At what share of Te replaced by Se does HgTe (zinc blende) reach a mean nearest-neighbour distance of 2.74 Å, within 0.01 Å? Calculations with PBEsol in VASP 6.6.1 can answer that, as follows. Of all the settings one might want, only 0, 25, 50, 75 and 100 % can actually be computed.

Starting at 75 %, the calculation gives 2.69 Å. That is too low, and from one run alone it is not clear which way to go, so a second run is made at 100 %. It gives 2.66 Å. Fitting a straight line to the last two runs gives roughly 33 %. Taking the nearest available setting, 25 %, the result is 2.74 Å. This is within tolerance. The answer is 25 %, with 2.74 Å against the target of 2.74 Å, found in three runs.